We sought the biaxial strain in the (001) plane at which Al2CuAgTe4 (P1) had a volume per atom of 30.5 Å³, within 0.1 Å³, and answered the question with SevenNet-0 in SevenNet. Calculations could be performed at 0, +1, +2 and +3 %, and at these settings alone.

Starting at 0 %, the calculation gave 29.9 Å³. The current result was too low. As stretching a crystal usually gives it more volume, the setting was moved to +2 %, where the value came out at 30.5 Å³. Since the value was within the tolerance, the search concluded, having required two runs in all.